We look among 9 crystals of space group C2/m for one with a minimum direct gap of 0.889 eV, within 0.100 eV. Each candidate is calculated separately with r2SCAN in the unnamed code. Each crystal structure was first relaxed with rVV10, and the calculations started from these geometries.

Below is the mean atomic mass of each candidate, known before the search starts.

```
candidate,mean atomic mass (u)
BSbN2,40.15
GeSnSb4S8,66.78
InBN2,38.41
GeSnSb4Te8,121.37
WMoTe3S,115.77
B2PN,16.65
AlBN2,16.45
AlB3N4,14.43
GeSnSb4Se8,93.58
```

What we know from crystals of space group C2/m is that a higher mean atomic mass tends to come with a smaller minimum direct gap. The choice of candidates follows from this.

Our first candidate, AlB3N4, gives 3.201 eV.

The value exceeds the target, so GeSnSb4Se8, with a higher mean atomic mass of 93.58 u, comes next and gives 0.157 eV.

The linear estimate through the last two points is a mean atomic mass of about 74.55 u. We calculate GeSnSb4S8, whose mean atomic mass of 66.78 u is closest, and get 0.549 eV.

From the last two results, a linear estimate gives a mean atomic mass of about 43.54 u. Among the crystals not yet calculated, BSbN2 is closest with 40.15 u. Its result is 0.904 eV.

This crystal matches the target of 0.889 eV, and the search ends after four runs.